We search 10 crystals that contain cadmium for a band gap of 1.685 eV, within 0.080 eV, running PBEsol+D3 in GPAW on a single candidate at each step. A relaxation with PBE precedes these calculations and supplies the crystal structures.

Below, each candidate appears with its known mean atomic mass.

| candidate | mean atomic mass (u) |
|---|---|
| CdHgPCl (Pmm2) | 95 |
| Zn2CdTeS2 (Imm2) | 72 |
| CdHgSeS (R3m) | 106 |
| CdZnS2 (R3m) | 60 |
| Cd2SeSO8 (Pm) | 39 |
| MgCdS2 (R3m) | 50 |
| CaCdI2F2 (R-3m) | 74 |
| MgCd2PbO4 (Amm2) | 65 |
| CdSnF6 (R-3) | 43 |
| Mg2CdHgSe4 (Pmm2) | 85 |

The choice follows a trend in earlier results for crystals that contain cadmium: where the mean atomic mass is higher, the band gap is mostly smaller. We start with MgCd2PbO4, which gives 0.897 eV. The result lies below the target. We move to a lower mean atomic mass and take CdSnF6 (43 u), which yields 3.726 eV. A linear estimate from the last two results points to a mean atomic mass near 59 u. The closest remaining candidate is CdZnS2, at 60 u, and it yields 1.121 eV. A straight line through the last two results puts the target at a mean atomic mass of about 56 u. Of the remaining candidates, MgCdS2 comes nearest (50 u) and gives 1.708 eV. The search therefore ends with this crystal as the one sought.